FeNi (Pmma): which thickness of a film with (001) faces gives a mean nearest-neighbour distance of 2.4533 Å, to within 0.0020 Å? Calculations with r2SCAN in the unnamed code should answer this. Possible settings for the runs: 4.3, 8.6, 12.9 and 17.2 Å only.

Began at 4.3 Å and got 2.4042 Å.

A value below the target at the end of the range leaves only one direction open. The run with 12.9 Å comes next and gives 2.4454 Å.

The change was in the right direction but too small. Continued to 17.2 Å, which gives 2.4524 Å.

That meets the target of 2.4533 Å within tolerance. No further runs needed.